**Finding the share of Al replaced by Ga that gives AlN (rock salt) the wanted volume per atom**

So, for AlN (rock salt), we're looking for the share of Al replaced by Ga where the volume per atom comes out at 8.44 Å³, within 0.06 Å³. Each run is a PBEsol calculation in VASP. Our options for the calculation are 0, 25, 50, 75 and 100 %. Any answer has to be one of these.

The first run, at 25 %, gives 8.58 Å³.

The result is too high. To find out which way to go, we need a second point, taken at 0 %, and it comes out at 8.27 Å³.

No available setting works. The target of 8.44 Å³ lies between the results for 0 % and 25 %, two neighbouring settings, yet both miss the tolerance. Of the two, 25 % is closest with 8.58 Å³. Drawing a line between them, we would hit the target near 14 %.